Searching among films with (11-20) faces for a given ionisation energy

Candidates from a set of 11 films with (11-20) faces are calculated in turn, with r2SCAN in the unnamed plane-wave code, until one has an ionisation energy within 0.1 eV of 6.1 eV. The table lists the band gap of each candidate, taken from earlier calculations.

| candidate | crystal structure | film | band gap (eV) |
|---|---|---|---|
| Si3GeSnC3(11-20) | P3m1 | 6.7 Å | 0.615 |
| ScZnAlO4(11-20) | R3m | 4.8 Å | 3.432 |
| HgGeS(11-20) | P3m1 | 5.3 Å | 1.335 |
| HfCdO3(11-20) | R3c | 8.3 Å | 2.708 |
| KBiS2(11-20) | R-3m | 10.2 Å | 1.439 |
| CaCuP(11-20) | P6_3/mmc | 6.0 Å | 0.790 |
| GaAlN2(11-20) | R3m | 7.8 Å | 2.330 |
| GaAlAs2(11-20) | P3m1 | 16.0 Å | 1.475 |
| ScInO3(11-20) | R3c | 10.8 Å | 2.605 |
| Mg2Hg2SeS3(11-20) | R3m | 4.2 Å | 2.857 |
| ZnSe(11-20) | wurtzite | 8.0 Å | 2.687 |

In earlier results for films with (11-20) faces, the band gap and the ionisation energy mostly rise together: a larger band gap comes with a higher ionisation energy. The search uses this.

1. The calculation for CaCuP(11-20), the first candidate, yields 4.2 eV.
2. To raise the value, a candidate with a larger band gap is taken: Mg2Hg2SeS3(11-20), at 2.857 eV. The result is 6.3 eV.
3. Joining the last two results by a straight line gives a band gap of about 2.660 eV for the target. ZnSe(11-20), whose band gap is 2.687 eV, is the nearest remaining choice and gives 6.1 eV.

This crystal is the one sought, and the search ends.